**Selecting from films with (11-20) faces by ionisation energy**

Using LDA in SIESTA, candidates from 11 films with (11-20) faces are calculated one after another until one has an ionisation energy of 5.01 eV, within 0.10 eV. All crystal structures had first been relaxed with PBEsol.

For each candidate, the band gap from earlier calculations is as follows.

| candidate | crystal structure | film | band gap (eV) |
|---|---|---|---|
| Zn4CdTe5(11-20) | R3m | 4.3 Å | 2.534 |
| YCuTe2(11-20) | P3m1 | 8.6 Å | 1.100 |
| Li4CuAuSb2(11-20) | R3m | 9.0 Å | 0.147 |
| In3SbAs2(11-20) | P3m1 | 8.8 Å | 0.805 |
| MgZn2S3(11-20) | P3m1 | 3.9 Å | 3.244 |
| ScZnGaO4(11-20) | R3m | 8.2 Å | 2.642 |
| Al2AsP(11-20) | R3m | 17.8 Å | 0.918 |
| Y2ScAlN4(11-20) | R3m | 8.1 Å | 0.465 |
| AlGaPN(11-20) | R3m | 6.9 Å | 0.628 |
| SiGe(11-20) | wurtzite | 5.9 Å, H-capped | 2.143 |
| MgAlGaO4(11-20) | R3m | 6.3 Å | 2.545 |

Earlier results show a pattern for films with (11-20) faces. Those with a larger band gap mostly also have a higher ionisation energy, which guides the next pick.

Calculated first, MgAlGaO4(11-20) has an ionisation energy of 6.47 eV. Above the target. A smaller band gap is tried with Al2AsP(11-20) (0.918 eV), which gives 5.51 eV. Too high. Next comes Y2ScAlN4(11-20), with a smaller band gap of 0.465 eV, giving 3.01 eV. On a straight line through the last two points, the target lies near a band gap of 0.827 eV. In3SbAs2(11-20) (0.805 eV) is nearest and yields 4.89 eV. After four runs, the search stops without a result. The results so far and the rule behind the search put the band gap of the wanted crystal between 0.805 eV and 0.918 eV. No untried candidate lies in that range. The closest result was In3SbAs2(11-20), with 4.89 eV.